# Finding the pressure that gives BN (Fmm2) the wanted lattice parameter c

The goal is a lattice parameter c of 4.3343 Å, within 0.0007 Å, for BN (Fmm2). The setting to adjust is the pressure, and each run uses GFN1-xTB in tblite. Runs can only be set up at the following settings: 0, 1, 2 and 4 GPa.

Starting at 0 GPa, the result is 4.3381 Å.

So far the result is too high, and it is known that pressure usually shortens the lattice parameters. The search therefore continues with 1 GPa and obtains 4.3344 Å. This result lies within the tolerance, and the search ends here.